Among 11 crystals that contain aluminium, I looked for one with an elastic constant C44 of 89 GPa to within 3 GPa, running PET-OMAD-S in UPET 0.3.1 on one candidate after the other. The table lists the formation energy for each candidate, as obtained in earlier calculations.

```
candidate	structure	formation energy (eV/atom)
TaAl7Rh3W	P312	-0.3816
LiAl2Pd	Heusler	-0.6399
ZnAl4Pd	I422	-0.2892
TiAlRu2	Heusler	-0.7702
Al4In3Sb4As3	R3m	-0.1602
Al2BAs3	P3m1	-0.0991
TaAlAgRu	F-43m	-0.1116
ScAl2Ga3N6	P-4m2	-1.0527
SrAl2Si2	P-3m1	-0.3004
AlCuSe2	I-42d	-0.5971
AlIn2As3	P3m1	-0.2548
```

The choice follows a trend seen in earlier results for crystals that contain aluminium: those with a higher formation energy mostly have a lower elastic constant C44.

Starting with TiAlRu2, the calculated elastic constant C44 is 94 GPa. To bring the value down, the next candidate has a higher formation energy: AlCuSe2 (−0.5971 eV/atom). The result is 38 GPa. Too low. The next candidate is LiAl2Pd, whose formation energy is lower at −0.6399 eV/atom, and it gives 90 GPa. With this result inside the tolerance, the search is complete after three runs.